Screening of films with (0001) faces by surface energy

Among 13 films with (0001) faces, a crystal with a surface energy of 2.872 J/m², within 0.090 J/m², is sought. Calculations with PET-OMat-S in UPET are carried out for one candidate after another.

Values of the mean nearest-neighbour distance from earlier calculations are given below for all candidates.

```
candidate       crystal structure    film  mean nearest-neighbour distance (Å)
Gd(0001)                      hcp   8.5 Å                                 3.50
LiAg2(0001)                 P-3m1  20.6 Å                                 2.76
Mo3Sn(0001)              P6_3/mmc   4.7 Å                                 2.66
LuAl3(0001)              P6_3/mmc   9.2 Å                                 2.85
Si3N4(0001)                P6_3/m   4.3 Å                                 1.67
Pd2Pt7(0001)                P-31m  20.3 Å                                 2.78
In3Ni2(0001)                P-3m1  10.6 Å                                 2.65
Nb2WMo2(0001)                R-3m  13.8 Å                                 2.70
Ti3Se4(0001)               P6_3/m   8.9 Å                                 2.50
ScAu3(0001)              P6_3/mmc   4.8 Å                                 2.79
Pt2Bi3Sb(0001)                R-3   7.9 Å                                 2.86
GaInO3(0001)                  R-3  19.1 Å                                 2.01
MoSi2(0001)                P6_222  11.0 Å                                 2.52
```

In the earlier results for films with (0001) faces, the surface energy was mostly lower for crystals whose mean nearest-neighbour distance is larger. This trend guided the order in which candidates were examined.

1. The first candidate is Mo3Sn(0001), and its surface energy comes out as 1.525 J/m².
2. Since the value is too low, a candidate with a smaller mean nearest-neighbour distance is chosen. GaInO3(0001) (2.01 Å) gives 1.014 J/m².
3. With GaInO3(0001), the search moves away from the target, contrary to the rule of thumb. The mean nearest-neighbour distance is therefore not decisive on its own. The search is continued. With the result too low, Si3N4(0001) is taken next, as its mean nearest-neighbour distance of 1.67 Å is smaller. It gives 2.820 J/m².

The target 2.872 J/m² is thereby met, so this crystal was taken as the one looked for.